**Which biaxial strain in the (11-20) plane gives AlN (wurtzite) the wanted band gap**

The band gap of AlN (wurtzite) should come to 5.041 eV, within 0.007 eV. The question is which biaxial strain in the (11-20) plane achieves this, and r2SCAN calculations in VASP settle it. The calculations could be run only at -2.25, -1.5, -0.75 and 0 %.

The first run, at 0 %, gives 4.936 eV. The first result, from an end of the range, was too low. All remaining settings lie on one side of it. The next choice is -1.5 %. That run returns 5.045 eV. This result is close enough to the target of 5.041 eV. The search is over after two runs.